Goal: the share of Mg replaced by Cd at which the volume per atom of Mg2Si (antifluorite) reaches 21.46 Å³, within 0.05 Å³. Calculations with r2SCAN in VASP answer this. Runs are possible only at 0, 12.5, 62.5, 87.5 and 100 %.

Run 1 at 100 % gives 22.06 Å³.

Since the first run, at an extreme setting, came out too high, settings on only one side are left. Next: 62.5 %, giving 21.44 Å³. With 21.44 Å³ at 62.5 %, the target is met after two runs.